The aim is to find the pressure for which HfTiPb2O6 (P4/mmm) has a lattice parameter c of 7.93 Å, to within 0.01 Å. Calculations with PBE, carried out in VASP, serve this purpose. The set of permitted settings comprises 0, 5, 10, 15 and 20 GPa and nothing beyond these.

At 0 GPa, the first run produces a value of 8.06 Å.

It is known that pressure usually shortens the lattice parameters. As the value at this stage is too high, the search proceeds to 5 GPa, which gives 7.99 Å.

Drawing a straight line through the two most recent runs gives an estimate of about 9.3 GPa. Of the available settings, 10 GPa lies nearest, and the run there gives 7.93 Å.

The result is therefore close enough to the target of 7.93 Å, and the search ends after three runs.